Here the biaxial strain in the (0001) plane serves as the setting to be tuned. The goal is a maximum zone-centre phonon frequency without LO shift of 423.74 cm⁻¹ for WMoSe2S2 (P-6m2), within 0.90 cm⁻¹, as calculated with rev-vdW-DF2 in Quantum ESPRESSO. Runs could be carried out at -3.6, -2.4, -1.2 and 0 % and at no other setting.

At 0 %, the result is 416.98 cm⁻¹. The first run was made at an extreme setting. Its result was too low. This left only the settings on one side as candidates. The next choice was -1.2 %, which gave 423.32 cm⁻¹. This value is within the tolerance. The search ends after two runs.